Locating the biaxial strain in the (001) plane at which NbRuO4 (Cmmm) attains a given volume per atom

To establish the biaxial strain in the (001) plane that gives NbRuO4 (Cmmm) a volume per atom of 10.925 Å³ (tolerance 0.010 Å³), a series of PBEsol calculations was performed with Quantum ESPRESSO. Runs are available at -1, 0, +1 and +2 % and at no other settings.

The first calculation, at 0 %, gave 11.045 Å³. The value obtained so far was too high. Since stretching a crystal usually gives it more volume, the next run used −1 %, which gave 10.921 Å³. With this value inside the tolerance, the search was concluded. By interpolation, the precise value of 10.925 Å³ corresponds to about −0.97 %.